Finding the biaxial strain in the (0001) plane at which AlGa3O6 (R3) reaches a wanted band gap

We look for the biaxial strain in the (0001) plane at which AlGa3O6 (R3) has a band gap of 2.681 eV (to within 0.030 eV), using PBE in VASP 6.6.1. Runs can be performed at -2, -1, 0, +1 and +2 %, but not at any intermediate setting.

The first calculation, at 0 %, yields 3.036 eV. The value is above the target. A second run at -1 % is needed to find the direction, and gives 3.186 eV.

Fitting a straight line to the last two runs gives about +2.4 %. Running at +2 %, the nearest setting, yields 2.679 eV. This lies within the tolerance, which completes the search.